Here we search for the biaxial strain in the (0001) plane that gives MgGeN2 (P3m1) a density of 4.30 g/cm³, within 0.01 g/cm³, using PBEsol in VASP 6.6.1. Only the settings -0.5, 0, +0.5 and +1 % are available for runs.

The search begins at 0 %, which gives 4.33 g/cm³. So far the result is too high. We know that stretching a crystal usually lowers its density, so we move to +1 % and get 4.27 g/cm³.

A straight line through the last two runs reaches the target at about +0.50 %. The nearest available setting is +0.5 %, which gives 4.30 g/cm³. This is within the tolerance, so the search stops here.